This search targets an electron affinity of 2.67 eV, within 0.03 eV, among 8 films that contain sulfur. Each candidate is calculated separately with r2SCAN+SOC in the unnamed code. The crystal structures were relaxed beforehand with r2SCAN.

For each candidate, the band gap is known from earlier calculations and is listed below.

| candidate | crystal structure | film | band gap (eV) |
|---|---|---|---|
| LaHS(100) | P4/nmm | 8.1 Å | 1.660 |
| Ag2S(100) | P4_32_12 | 4.5 Å | 0.787 |
| CuAsS(100) | Pnma | 5.6 Å | 0.492 |
| HgGeS(11-20) | P3m1 | 5.3 Å | 1.256 |
| CuSiAsS(11-20) | R3m | 9.4 Å | 0.427 |
| InCdSbS(11-20) | R3m | 6.6 Å | 1.405 |
| Cu2GeS3(100) | Imm2 | 3.7 Å | 1.053 |
| InBiS2(010) | P2_1/m | 11.1 Å | 0.628 |

Guided by earlier results for films that contain sulfur, in which the electron affinity is mostly smaller where the band gap is larger, the search proceeds accordingly.

For HgGeS(11-20), the first candidate, the electron affinity comes out as 4.30 eV. Since the value lies above the target, we choose LaHS(100), a crystal with a larger band gap (1.660 eV). It returns 2.68 eV. After two runs, this crystal is identified as the one sought.